Dependence of the strain normal to the plane of Mg2ZnCdO4 (P3m1) on biaxial strain in the (11-20) plane

This section determines the biaxial strain in the (11-20) plane for which the strain normal to the plane of Mg2ZnCdO4 (P3m1) is -1.01 % within 0.20 %. All runs use PBEsol in the unnamed code. Runs are available at -2, -1, +1 and +2 % and at no intermediate or further settings.

A first run at -2 % results in 2.45 %.

The result so far is too high. Since a crystal that is stretched in a plane usually gets thinner across it, the next run used -1 %, which gave 1.18 %.

Drawing a straight line through the last two points puts the target near +0.7 %. The run at +1 %, the nearest available setting, gives -1.09 %.

This is within the tolerance, so the search ends after three runs.